We seek the share of Al replaced by Ga at which Al4SbAs3 (Pmm2) has a lattice parameter c of 5.7739 Å, within 0.0007 Å. The calculations use r2SCAN in GPAW. The search is limited to the settings 0, 25, 50, 75 and 100 %.

First run: at 50 %, the value is 5.7799 Å. Too high. A single run cannot show the direction. The next run is at 100 %. It yields 5.7741 Å. The result is close enough to 5.7739 Å. No further run is needed.